I had 9 crystals that contain arsenic and wanted one with a longitudinal speed of sound of 4.911 km/s, give or take 0.040 km/s. Using PET-OMat-S+D3(BJ) in UPET, I calculated the longitudinal speed of sound for one candidate after another.

I started from the known mean atomic mass of each candidate:

| candidate | structure | mean atomic mass (u) |
|---|---|---|
| Ga2In2Sb2AsP | Pm | 90 |
| Ga5As4P | Cm | 68 |
| Ga3AlAs4 | P-43m | 67 |
| AlGaInAs3 | Pm | 73 |
| Ga2AsP | Cm | 61 |
| AlGa2AsP2 | Cm | 51 |
| AlGa4InAs6 | R3 | 73 |
| Al3In3As2P4 | Cm | 58 |
| Al2InSb2As | Cm | 81 |

In earlier results for crystals that contain arsenic, a higher mean atomic mass is mostly paired with a lower longitudinal speed of sound. I used that pattern to decide which candidate to try.

1. The search opens with Al2InSb2As, whose longitudinal speed of sound turns out to be 4.359 km/s.
2. The result is below the target, so I picked Ga5As4P, whose mean atomic mass is lower at 68 u. It gives 4.909 km/s.

This crystal fits the target of 4.911 km/s, and I stopped there after two runs.